Target: a density of 3.367 g/cm³ for TiSi3C4 (P-4m2), within 0.008 g/cm³. Setting: biaxial strain in the (001) plane. Method: PBE in GPAW. Calculations are available only at -2, -1, 0, +1 and +2 %.

We start at −2 %. This gives 3.416 g/cm³. Because stretching a crystal usually lowers its density, a result that is too high points to 0 %. That setting gives 3.330 g/cm³. A straight line through the last two points meets the target near −0.9 %. We take −1 %, the nearest setting, which gives 3.372 g/cm³. This is within the tolerance of the target, so the search stops.